The question was which of 11 films with (100) faces had an ionisation energy of 7.0 eV, within 0.1 eV. It was answered by optB88-vdW calculations in CP2K, one candidate after another. Relaxed structures were taken from prior PBE calculations. Values of the band gap were available from earlier calculations for all candidates. They are collected in the table below.

\begin{tabular}{lrrr}
\hline
candidate & crystal structure & film & band gap (eV) \\
\hline
Sr2MgZnP2F2(100) & – & 8 Å, Mg at the surface & 0.72 \\
ZnGeN2(100) & Pna2\_1 & 13.8 Å & 1.00 \\
Sr2ZnCdP2F2(100) & – & 8 Å, Cd at the surface & 0.43 \\
SiGe4(100) & C2/m & 17.4 Å, H-capped & 0.62 \\
Cd2SnF6(100) & I4/mmm & 5.9 Å & 1.74 \\
ZnAg2SiSe4(100) & I-4 & 12.0 Å & 1.15 \\
ZrHfO4(100) & I-4m2 & 8.0 Å & 3.99 \\
Pt3Ge2(100) & Cmcm & 3.5 Å & 0.21 \\
Na6PbO5(100) & I4mm & 7.8 Å & 0.15 \\
Cd4PbSe5(100) & Imm2 & 4.4 Å & 2.04 \\
SrZnPF(100) & – & 8 Å, Zn at the surface & 1.20 \\
\hline
\end{tabular}

Among films with (100) faces, a larger band gap mostly went with a higher ionisation energy in earlier results, and the search made use of this.

The first calculation, for SiGe4(100), gave an ionisation energy of 4.2 eV. To raise the value, a larger band gap was needed. ZrHfO4(100), with a band gap of 3.99 eV, came next and gave 7.0 eV. With this, the crystal matching 7.0 eV had been found, after two runs.